### Finding the biaxial strain in the (0001) plane that gives BiFeO3 (R3c) the wanted density

For BiFeO3 (R3c), I look for the biaxial strain in the (0001) plane that brings the density to 8.01 g/cm³, with a tolerance of 0.02 g/cm³. Each run is a PBE calculation in VASP. For this question, I am limited to 0, +1, +2 and +3 %.

The first run, at 0 %, gives 8.13 g/cm³.

My result is too high at this point. Since stretching a crystal usually lowers its density, the next setting should be +1 %. It gives 8.02 g/cm³.

With this I have reached 8.01 g/cm³ within the tolerance, after two runs in all.